Biaxial strain in its plane as a means of setting the mean nearest-neighbour distance of WSeC (single layer)

For WSeC (single layer), the biaxial strain in its plane is sought that yields a mean nearest-neighbour distance of 2.0420 Å, with a tolerance of 0.0010 Å. Answers are obtained from PET-OMAD-S calculations carried out with UPET. The set of settings at which runs were possible comprises 0, +0.75, +1.5 and +3 % and no others.

A first calculation is made at 0 %, giving 2.0157 Å. The current value is too low. As stretching a crystal usually moves its atoms apart, the appropriate next setting is +0.75 %, for which the calculation returned 2.0192 Å. The result approached the target without attaining it, and the next setting, +1.5 %, lies further on. It returns 2.0244 Å. The direction was right but the step too small. A run at +3 %, further along, gives 2.0421 Å. This value lies within the tolerance, and the search therefore ends after four runs. An interpolation between the calculated points places exactly 2.0420 Å at about +2.992 %.